At which thickness of a film with (100) faces does the mean nearest-neighbour distance of Zr2Hf3N5 (C2/m) reach 2.0751 Å, within 0.0060 Å? Calculations with PBE in Quantum ESPRESSO 7.5 answer this. We are restricted to the settings 4.7, 9.3, 14 and 18.6 Å, since these are the only ones for which calculations can be run.

Starting at 9.3 Å, we find 2.1522 Å.

The value is too high. Since one run alone does not show which way to go, we make a second at 4.7 Å, which gives 2.0748 Å. The result meets the target of 2.0751 Å within the tolerance, which ends the search after two runs.